**Finding the biaxial strain in the (001) plane that gives Ti3Zn (Pmm2) its wanted in-plane stress**

The aim is to find the biaxial strain in the (001) plane at which Ti3Zn (Pmm2) attains an in-plane stress of −2.7 GPa, to within 0.3 GPa. Calculations with PBE in VASP 6.6.1 provide the answer. Only the settings -1.5, -0.75, +0.75 and +1.5 % enter the calculations, so the answer must come from among them.

We begin at −0.75 % and obtain −1.4 GPa.

The value so far is too high. Since more stretching needs more tensile stress, the search moves to −1.5 %, which gives −2.9 GPa. This meets the target of −2.7 GPa within the tolerance, so no further runs are needed.